I looked for the pressure at which the Fermi velocity of TaNbW2 (F-43m) comes to 7.35 ×10⁵ m/s, within 0.03 ×10⁵ m/s, using PBEsol in GPAW. The setup allows runs at 0, 3, 6 and 12 GPa and at no other settings.

I started at 3 GPa, which gives 7.28 ×10⁵ m/s.

The value lies below the target. To learn which way to go, a second run was made at 12 GPa, giving 7.74 ×10⁵ m/s.

The results at 3 GPa and 12 GPa bracket the target. At 6 GPa, between them, the value is 7.43 ×10⁵ m/s.

Between the neighbouring settings 3 GPa and 6 GPa, the result crosses 7.35 ×10⁵ m/s, but neither one is within the tolerance. So no available setting meets the target. The closest result is 7.28 ×10⁵ m/s, from 3 GPa. Linear interpolation puts 7.35 ×10⁵ m/s at about 4.4 GPa.